Out of 12 crystals that contain tellurium we seek one whose effective electron mass is 0.204 mₑ to within 0.020 mₑ, computing the effective electron mass for one candidate at a time with r2SCAN in GPAW. Before these calculations, the crystal structures had been relaxed with PBEsol. Earlier calculations give the band gap for every candidate, as the following table shows.

<table>
<tr><th>candidate</th><th>band gap (eV)</th></tr>
<tr><td>CsPTeH2O3 (Cm)</td><td>3.1</td></tr>
<tr><td>LiGaTe2 (I-42d)</td><td>2.0</td></tr>
<tr><td>MgZn2TeS2 (P3m1)</td><td>1.0</td></tr>
<tr><td>MgZn2Te3 (P3m1)</td><td>2.0</td></tr>
<tr><td>Li8TeS3 (Pm-3m)</td><td>3.0</td></tr>
<tr><td>ZnCdHg2Te4 (I-42m)</td><td>0.5</td></tr>
<tr><td>Cs2TeBr6 (Fm-3m)</td><td>2.1</td></tr>
<tr><td>Na2SnTeO6 (R-3)</td><td>1.8</td></tr>
<tr><td>Cs2TeBr5Cl (I4mm)</td><td>2.2</td></tr>
<tr><td>Ga2HgTe4 (I-4)</td><td>1.1</td></tr>
<tr><td>RbPTeH2O3 (Cm)</td><td>3.4</td></tr>
<tr><td>Al2HgTe4 (I-4)</td><td>1.5</td></tr>
</table>

The choice of candidates is guided by a trend seen in earlier results for crystals that contain tellurium: where the band gap is larger, the effective electron mass is mostly larger as well. The first candidate is Cs2TeBr6, with an effective electron mass of 0.414 mₑ. The value is too high, so the search turns to a smaller band gap: Al2HgTe4, at 1.5 eV, gives 0.283 mₑ. A linear estimate from the last two results places the target near a band gap of 1.1 eV. The closest remaining candidate is Ga2HgTe4, with 1.1 eV, which yields 0.278 mₑ. The value is too high. We move to a smaller band gap and take MgZn2TeS2 (1.0 eV), which gives 0.199 mₑ. The deviation is within the tolerance. The crystal sought has therefore been found after four runs.